The question here is which of 8 sheets that contain hafnium has an ionisation energy of 5.7 eV, within 0.1 eV, where the ionisation energy is calculated with PBEsol in VASP one candidate at a time. From previous calculations we already know the mean nearest-neighbour distance of each candidate. These values are listed here.

```
candidate      mean nearest-neighbour distance (Å)
Zr2Hf2TeSe3S4                               2.5819
HfBr2                                       2.7188
Hf4PtSnS12                                  2.4606
Hf2SnO6                                     2.0791
Hf2SnSe3S3                                  2.5743
Hf2SnS6                                     2.5082
HfSnSeS3                                    2.5641
ZrHf2TiS8                                   2.4707
```

Earlier results for sheets that contain hafnium show that those with a larger mean nearest-neighbour distance mostly have a lower ionisation energy, and this guides which candidate to try next.

For Hf2SnS6, the first candidate, the calculation yields 6.5 eV.

That is too high, so a crystal with a larger mean nearest-neighbour distance is next: Zr2Hf2TeSe3S4, whose mean nearest-neighbour distance is 2.5819 Å. It gives 5.3 eV.

A straight line through the last two results puts the target at a mean nearest-neighbour distance of about 2.5573 Å. Of the remaining candidates, HfSnSeS3 comes nearest with 2.5641 Å, and it gives 6.3 eV.

Because the result is too high, we choose Hf2SnSe3S3 next, whose mean nearest-neighbour distance of 2.5743 Å is larger. Its value is 5.9 eV.

The search is closed without a match. In the course of four runs, the computed results and the search rule together indicated that the crystal we want should have a mean nearest-neighbour distance between 2.5743 Å and 2.5819 Å, yet none of the candidates still left to try has a mean nearest-neighbour distance in that span. The closest we came was with Hf2SnSe3S3, at 5.9 eV.